The band gap of B4SbP3 (P-43m) depends on the biaxial strain in the (110) plane, and PBE runs in Quantum ESPRESSO 7.5 are used to find where it reaches 0.676 eV, within 0.010 eV. The set of permitted settings is limited to 0, +1, +2 and +3 %.

A first calculation at 0 % gives 0.921 eV.

With the first run at an end of the range and its value too high, only one direction is left to explore. The workflow continues with +1 %: 0.841 eV.

The linear estimate from the last two runs is about +3.1 %. The run at +3 %, the closest available setting, gives 0.673 eV.

This value is close enough to the target, and the search stops here.